# Which pressure gives Zr2SN2 (P6_3/mmc) the right density

At which pressure does Zr2SN2 (P6_3/mmc) reach a density of 5.660 g/cm³, within 0.009 g/cm³? We answer that by running PBEsol calculations in SIESTA. The runs are limited to 0, 1.5, 3 and 4.5 GPa, with nothing in between.

We start at 0 GPa and get 5.635 g/cm³. We know that pressure raises the density. With the current value too low, the sensible next step is 3 GPa, and that gives 5.728 g/cm³.

A straight line through the last two runs hits the target at about 0.8 GPa. The nearest setting we can use is 1.5 GPa, which gives 5.682 g/cm³. So the search ends without a match. The settings 0 GPa and 1.5 GPa sit next to each other and bracket 5.660 g/cm³, yet both miss the tolerance. The best we have is 1.5 GPa with 5.682 g/cm³, and interpolating linearly puts the target at roughly 0.8 GPa.